# Finding the share of Al replaced by Ga at which AlN (rock salt) reaches a target mean nearest-neighbour distance

To find the share of Al replaced by Ga that gives AlN (rock salt) a mean nearest-neighbour distance of 2.0919 Å (within 0.0040 Å), I ran a series of LDA calculations in Quantum ESPRESSO. Only the following settings can be run: 0, 25, 50, 75 and 100 %.

Starting at 50 %, the calculation gives 2.0539 Å.

This is too low. One run does not show which direction to move in, so the second run is at 100 %, giving 2.0923 Å. This result is close enough to 2.0919 Å, and the search ends after two runs.